Calculations with GFN1-xTB in tblite are used to find the strain along [010] under uniaxial stress at which the volume per atom of ZrTi4N5 (C2/m) comes to 9.242 Å³, within 0.006 Å³. The available runs cover -3, -2, -1 and 0 % and nothing in between.

The search opens at 0 %, where the result is 9.329 Å³. So far the result is too high, and stretching a crystal usually gives it more volume. That points the search toward -2 %, where the value becomes 9.245 Å³. This lies close enough to the target to end the search.